**Targeting a prescribed lattice parameter a of Ta2O5 (I4/mmm) via the pressure**

For Ta2O5 (I4/mmm), the pressure required for a lattice parameter a of 5.225 Å within 0.001 Å is located by successive PBEsol runs in GPAW. Calculations are available only at the following settings: 0, 2, 4 and 6 GPa.

An initial run at 0 GPa gives 5.252 Å. The current value is too high. Since pressure usually shortens the lattice parameters, the next run uses 4 GPa and gives 5.232 Å. A straight line through the last two runs reaches the target at about 5.4 GPa. The nearest available setting, 6 GPa, gives 5.225 Å. The target of 5.225 Å is thus reached within tolerance after three runs.